Among 8 crystals that contain tantalum, we are looking for an effective hole mass of 1.48 mₑ, within 0.04 mₑ, calculating one candidate after another with PBEsol in SIESTA. All geometries come from an earlier relaxation with PBE. Earlier calculations already give the minimum direct gap of each candidate, listed below.

| candidate | minimum direct gap (eV) |
|---|---|
| TaNbO5 (Pmm2) | 2.2 |
| Li2TaNbO6 (C2) | 3.8 |
| TaNbAg2O6 (C2) | 1.5 |
| LiTa2AgO6 (Cmmm) | 1.5 |
| Ta3NbO10 (Pmm2) | 2.3 |
| TaAlSi2O8 (I-4m2) | 4.0 |
| YTaO4 (P-4m2) | 2.7 |
| TaAlSn2O6 (P4/mmm) | 1.1 |

Among crystals that contain tantalum, a larger minimum direct gap has mostly gone with a larger effective hole mass in earlier results, so that is our guide here.

First up is TaAlSn2O6, with an effective hole mass of 0.35 mₑ. Since we fell short, the next candidate is Li2TaNbO6, whose minimum direct gap is larger at 3.8 eV. It comes out at 1.55 mₑ. Too high. Going to a smaller minimum direct gap, we tried YTaO4 (2.7 eV) and got 1.36 mₑ. Here is where things stand: no remaining candidate has a minimum direct gap between 2.7 eV and 3.8 eV, which is the window the results and the search rule point to. The nearest value we found was 1.55 mₑ, for Li2TaNbO6. That closes the search.